The question here is at which pressure the lattice parameter a of BaSrZr2O6 (Fm-3m) reaches 8.3205 Å, within 0.0100 Å. Calculations with PBEsol in VASP 6.6.1 answer it. Keep in mind that we can only run the calculations at 0, 4, 8 and 16 GPa, so the answer has to be one of those settings.

At 4 GPa, the starting point, the result is 8.2533 Å.

The current result is too low, and pressure usually shortens the lattice parameters. Putting those two together, the next setting to try was 0 GPa. It gave 8.3173 Å. That is close enough to 8.3205 Å, so no further runs were needed.